Using PBE in VASP, we calculate the density of states near the Fermi level of 15 films with (110) faces that contain magnesium one at a time until one comes to 1.327 states/eV per atom, within 0.030 states/eV per atom. The table below gives the mean nearest-neighbour distance for each candidate, as obtained in earlier calculations.

| candidate | crystal structure | film | mean nearest-neighbour distance (Å) |
|---|---|---|---|
| Mg2Zn(110) | C2/c | 8.6 Å | 2.88 |
| Mg5Ni2O7(110) | – | 10 Å, Ni at the surface | 2.06 |
| BaMg2N2(110) | P2/m | 10.7 Å | 2.18 |
| YMg(110) | CsCl type | 10.8 Å | 3.25 |
| MgPtSb(110) | half-Heusler | 9.0 Å | 2.66 |
| Mg3Cd2Pb(110) | – | 8 Å, Pb at the surface | 2.99 |
| LaMgHg2(110) | Heusler | 5.3 Å | 3.17 |
| Mg4CdAg5(110) | P4/mmm | 4.8 Å | 2.84 |
| Mg2Sc3Ag5(110) | – | 12 Å, Mg at the surface | 2.90 |
| SrMg(110) | CsCl type | 17.8 Å | 3.54 |
| MgHfPd(110) | – | 10 Å, Mg at the surface | 2.69 |
| Mg4CdPb(110) | – | 10 Å, Cd at the surface | 2.94 |
| MgPd(110) | CsCl type | 11.3 Å | 2.72 |
| Li3Mg2(110) | – | 9 Å, Li at the surface | 2.92 |
| CaMg3Cd2(110) | – | 8 Å, Ca at the surface | 2.97 |

Within films with (110) faces that contain magnesium, earlier results show the mean nearest-neighbour distances and densities of states near the Fermi level mostly rising together, with a larger mean nearest-neighbour distance usually meaning a higher density of states near the Fermi level. This is what guides our choice.

Li3Mg2(110) goes first, with a density of states near the Fermi level of 0.553 states/eV per atom. Too low, so we move to a larger mean nearest-neighbour distance and try YMg(110) (3.25 Å). Its result is 1.335 states/eV per atom. The result for YMg(110), 1.335 states/eV per atom, is close enough to 1.327 states/eV per atom. It took two runs.